Which of 15 crystals of three elements has a bulk modulus of 113 GPa, within 10 GPa? Candidates are calculated one by one, using PBEsol in VASP 6.6.1.

The table below lists the volume per atom of every candidate, as obtained in earlier calculations.

| candidate | structure | volume per atom (Å³) |
|---|---|---|
| Si4SnC5 | I-4m2 | 11.366 |
| AlIn2As3 | I-4m2 | 26.315 |
| B6PN5 | Cm | 6.774 |
| Ga3InP4 | P-4m2 | 21.341 |
| CaLiH3 | cubic perovskite | 9.160 |
| B4Sb3P | P-43m | 16.120 |
| TiAl6Ni | C2/m | 14.804 |
| YTaO4 | P2/c | 12.110 |
| Au3AsS3 | R3c | 20.596 |
| Zn3CdSe8 | R-3 | 21.162 |
| SrCa2Se3 | P-3m1 | 26.814 |
| Ta2MoN3 | P-6m2 | 10.427 |
| Cd2SeO | P-4m2 | 21.111 |
| MgZnSe2 | Pmc2_1 | 24.273 |
| Rb2TiCl6 | Fm-3m | 26.834 |

Earlier results for crystals of three elements show that those with a larger volume per atom mostly have a lower bulk modulus. This guides the choice of candidates.

Starting with Zn3CdSe8, the bulk modulus comes out at 66 GPa.

The value falls short of the target. We therefore moved to B4Sb3P, whose volume per atom is smaller at 16.120 Å³, and obtained 118 GPa.

The result lies within tolerance of the target of 113 GPa, so the search closes with this crystal.